The question is at which strain along [0001] under uniaxial stress the volume per atom of Ta6AsP5 (P-62m) reaches 15.66 Å³, within 0.01 Å³. I answered it with PBEsol calculations in VASP. The setup allows runs at 0, +1, +2 and +3 % and at no other settings.

The first setting is +3 %. The result is 15.78 Å³. The value so far is too high. Since stretching a crystal usually gives it more volume, the next run was +2 %, which gave 15.74 Å³. A straight line through the last two runs reaches the target at about 0.0 %. The nearest available setting is 0 %, which gives 15.66 Å³. This meets the target of 15.66 Å³ within the tolerance, and the search stops after three runs.

Here are the runs, in the order in which they were made:

```
strain (%)  volume per atom (Å³)
3                          15.78
2                          15.74
0                          15.66
```